The search asks which of 11 crystals that contain zinc has a minimum direct gap of 2.65 eV, within 0.10 eV. The minimum direct gap is calculated with PBEsol in Quantum ESPRESSO, one candidate at a time.

Earlier calculations give the volume per atom of each candidate, and these values are listed in the following table.

| candidate | structure | volume per atom (Å³) |
|---|---|---|
| Zn6BeHgS8 | P3m1 | 19.2 |
| Zn2SeS | R3m | 20.7 |
| ZnCd4Te3Se2 | R3m | 30.5 |
| ZnCd3S4 | P-4m2 | 23.3 |
| MgZn3S4 | P3m1 | 20.0 |
| Mg5ZnO6 | Cmmm | 9.4 |
| ZnSe2 | Pa-3 | 20.2 |
| Zn5Cd2Se7 | R3m | 23.9 |
| Mg2ZnCdSe4 | C2/m | 20.3 |
| SrCa3Zn2P4 | Amm2 | 25.9 |
| Zn2CdSeS2 | P3m1 | 22.0 |

The choice of candidates followed a trend seen in earlier results for crystals that contain zinc, where a larger volume per atom mostly comes with a smaller minimum direct gap. The search starts with ZnCd4Te3Se2, whose minimum direct gap comes out at 0.18 eV. Since the value lies below the target, the search moves to a smaller volume per atom and takes Zn6BeHgS8 (19.2 Å³), which yields 1.19 eV. The result is too low. A crystal with a smaller volume per atom is chosen next, namely Mg5ZnO6, with 9.4 Å³, and the calculation gives 3.84 eV. The search ended after three runs without a match. Taken together, the results so far and the rule that guided the search point to a crystal with a volume per atom between 9.4 Å³ and 19.2 Å³, but none of the untried candidates falls in that range. The closest result was that of Mg5ZnO6, at 3.84 eV.